Searching among crystals that contain lead for a chosen formation energy

Which of 9 crystals that contain lead reaches a formation energy of −2.6383 eV/atom, within 0.0900 eV/atom? To answer this, I computed the formation energy of one candidate at a time with LDA in VASP 6.6.1.

The following table lists the mean atomic mass, already known for every candidate.

\begin{tabular}{lr}
\hline
candidate & mean atomic mass (u) \\
\hline
Pb2SeS (C2/c) & 131 \\
AlPbTe3 (P-31m) & 123 \\
Ba2Sr4SnPbO2 (P-4m2) & 98 \\
TaNb2PbO6 (Amm2) & 67 \\
PbTiO3 (cubic perovskite) & 61 \\
Ru2SnPbO6 (P4/mmm) & 62 \\
MgAg4Pt4Pb3 (Pmm2) & 155 \\
ZrSnPb2O6 (P4mm) & 72 \\
HfSn2Pb3O9 (Cmmm) & 79 \\
\hline
\end{tabular}

I chose candidates using a trend seen in earlier results for crystals that contain lead: those with a higher mean atomic mass mostly also have a higher formation energy. I began with Ba2Sr4SnPbO2 and found a formation energy of −1.6386 eV/atom. That is too high. Moving to a lower mean atomic mass, I calculated Ru2SnPbO6, whose mean atomic mass is 62 u, and found −1.2400 eV/atom. For Ru2SnPbO6 the value moved away from the target rather than toward it. The mean atomic mass therefore does not account for everything, but I kept using it as a guide. With the result too high, I selected PbTiO3, which has a lower mean atomic mass of 61 u. It yielded −2.6740 eV/atom. This agrees with −2.6383 eV/atom within the tolerance, so no further candidates needed to be examined.